Locating the number of layers at which SnSe2 (CdI2 type) reaches a target ionisation energy

This section determines the number of layers that gives SnSe2 (CdI2 type) an ionisation energy of 5.961 eV, within 0.007 eV, from PBE+D3 calculations in GPAW. A preceding relaxation with PBE+D3(BJ) provides the crystal structures used here. The available settings are limited to 1, 2, 3 and 5 layers.

We start at 2 layers and obtain 5.937 eV.
The value falls short of the target. To find the direction, we run a second calculation at 3 layers, which gives 5.909 eV.
The change goes the wrong way, so the next run uses 1 layer, on the other side, and gives 5.963 eV.
This satisfies the tolerance, and the search concludes.